The question here is which of 14 crystals of space group Cm reaches a transverse speed of sound of 2.110 km/s, within 0.030 km/s. Candidates are calculated one after the other with Stillinger-Weber, using LAMMPS 22 Jul 2025. For every candidate, the mean atomic mass is already known. It is given in the following table.

```
candidate    mean atomic mass (u)
Hg4TeS3                       128
Zn3HgTe2Se2                   101
ZnCdHgS3                       79
ZnHg3Se2S2                    111
ZnCdHg2Te4                    136
ZnHgSe2                       106
ZnCdHgTe3                     127
ZnCdHgSe3                     103
Zn3HgTeSe3                     95
Zn3Cd5Te8                     111
Cd4Te2SeS                     102
Zn10TeSe8S                     72
Zn5SeS4                        53
Zn3HgTe3Se                    107
```

Within crystals of space group Cm, previous results show an opposite trend between the two properties: as the mean atomic mass increases, the transverse speed of sound mostly decreases. The next candidate is chosen with this in mind. For the first candidate, ZnCdHgSe3, the calculation gives 1.969 km/s. That is below the target. The next candidate therefore has a lower mean atomic mass: Zn3HgTeSe3, at 95 u, which gives 2.102 km/s. This crystal meets the target of 2.110 km/s, which ends the search.